## Strain along [001] under uniaxial stress as a route to a target minimum optical phonon frequency in Y2TaNbO8 (C2)

For Y2TaNbO8 (C2), we seek the strain along [001] under uniaxial stress at which the minimum optical phonon frequency comes to 110.8 cm⁻¹ within 0.5 cm⁻¹, using MACE-MPA-0 calculations in MACE. Calculations are available only at -1.5, -0.75, 0, +0.75 and +1.5 %, so the answer must be chosen from these settings.

Starting at +1.5 % gives 103.6 cm⁻¹.
The value from the first run, made at a limiting setting, falls below the target. The search therefore continues on the only side left, where +0.75 % gives 107.7 cm⁻¹.
A straight line through the two latest results gives about +0.18 % for the target. The nearest available setting, 0 %, yields 110.7 cm⁻¹.
This agrees with the target of 110.8 cm⁻¹ within the tolerance, so the search ends after three runs.